The search covers 16 crystals that contain indium and looks for a band gap of 1.133 eV within 0.050 eV. Each candidate is calculated in turn with revPBE+D3(BJ) in SIESTA 5.4.2.

Earlier calculations give the volume per atom of each candidate:

| candidate | volume per atom (Å³) |
|---|---|
| GaInP2 (R3m) | 22.88 |
| GaInN2 (R3m) | 13.78 |
| InP (zinc blende) | 25.60 |
| AlInSbAs (Pm) | 28.58 |
| AlIn2N3 (Cmc2_1) | 13.77 |
| NaInSe2 (R-3m) | 23.60 |
| GaInAg2Se4 (I-4) | 26.78 |
| In2AsP (P-4m2) | 27.05 |
| In4AsP3 (P-43m) | 26.31 |
| In4Sb3P (P-43m) | 32.43 |
| In4SbP3 (P-43m) | 27.74 |
| InSe (C2/m) | 25.33 |
| GaInAs2 (R3m) | 26.01 |
| AlInO3 (R3c) | 10.23 |
| In3SbAsP (Imm2) | 29.54 |
| GaInSb2 (R3m) | 32.06 |

Earlier results for crystals that contain indium indicate that those with a larger volume per atom mostly have a smaller band gap, and the search uses this. First, In3SbAsP is calculated. Its band gap is 0.000 eV. This is too low, so the next candidate has a smaller volume per atom: GaInN2, with 13.78 Å³. It gives 0.249 eV. The result lies below the target, so the search moves to a smaller volume per atom. AlInO3, at 10.23 Å³, gives 2.229 eV. The last two results give a linear estimate of about 12.20 Å³ for the volume per atom, so AlIn2N3, at 13.77 Å³, is next. It gives 1.098 eV. This crystal is the match, found after four runs.